At what pressure is the band gap of MgZnSn2O6 (R3) equal to 1.91 eV, within 0.01 eV? We answer with PBEsol runs in SIESTA 5.4.2. Runs are possible only at 0, 2, 4, 6 and 8 GPa.

The first run, at 0 GPa, gives 1.71 eV. Result of the first run: too low, at the end of the range. Hence the search continues on the one remaining side, with 4 GPa, which gives 1.82 eV. A linear estimate gives about 7.3 GPa. The nearest setting that can be run is 8 GPa. It gives 1.91 eV. This lies within the tolerance, so the search ends after three runs.